Search among crystals of space group P-3m1 for a given maximum zone-centre phonon frequency without LO shift

We screen 13 crystals of space group P-3m1 for a maximum zone-centre phonon frequency without LO shift of 690 cm⁻¹, within 20 cm⁻¹, calculating one candidate after another with PBEsol in VASP.

Earlier calculations provide the bulk moduli below for the candidates.

```
candidate    bulk modulus (GPa)
Mg3Bi2                     40.3
VMoC2                     331.1
BaMgAg2P2O8                99.6
Y2InN3                    171.8
ScInCu2O4                 141.2
CdNiSn2                    80.7
Sn3SeS2                    59.4
ZrTaN2                    289.7
ZnPb2Te3                   49.4
CaMg2Sb2                   42.7
La2S3                      61.5
LaIn2N3                   151.9
HfTi2N3                   285.6
```

The choice is guided by earlier results for crystals of space group P-3m1: where the bulk modulus is higher, the maximum zone-centre phonon frequency without LO shift is mostly higher as well.

The maximum zone-centre phonon frequency without LO shift of HfTi2N3, the first candidate, comes out as 577 cm⁻¹. This is too low, so a crystal with a higher bulk modulus is next: VMoC2, at 331.1 GPa. It gives 691 cm⁻¹. This crystal satisfies the target within tolerance and is the one sought.